## Searching crystals that contain yttrium for a wanted elastic constant C44

In this exercise, the elastic constant C44 of 12 crystals that contain yttrium is calculated one at a time with PET-OMAD-S in UPET until one comes within 4.00 GPa of 84.41 GPa. From earlier calculations, the formation energy is already known for each candidate:

\begin{tabular}{lr}
\hline
candidate & formation energy (eV/atom) \\
\hline
Y6ScGaN8 (R-3m) & -1.6483 \\
YCu2Sn (Heusler) & -0.4101 \\
Y5Bi3 (P6\_3/mcm) & -0.8129 \\
Y2AlInN4 (P3m1) & -1.0459 \\
Y2ScGaN4 (R-3m) & -1.4392 \\
Rb3Y2P3 (R-3m) & -0.4435 \\
Y2ScAlN4 (R-3m) & -1.6690 \\
YAlIn2N4 (I4/mmm) & -0.6074 \\
Y2ScInN4 (R-3m) & -1.4020 \\
YSc3InN5 (R3m) & -1.5636 \\
YSc3P4 (R-3m) & -1.5717 \\
YSc2InN4 (R3m) & -1.4423 \\
\hline
\end{tabular}

For crystals that contain yttrium, the formation energy and the elastic constant C44 mostly move in opposite directions in earlier results, with a higher formation energy going with a lower elastic constant C44. The choice below follows this.

Starting with Y5Bi3, the result is 29.55 GPa. The result is too low, so the search moves to a lower formation energy. For YSc2InN4, with −1.4423 eV/atom, the value is 97.64 GPa. A straight line through the last two results puts the target at a formation energy of about −1.3200 eV/atom. Among the candidates left, Y2ScInN4 comes nearest (−1.4020 eV/atom), and it gives 88.36 GPa. Since the result lies within the tolerance, the search is over and this crystal is the one sought.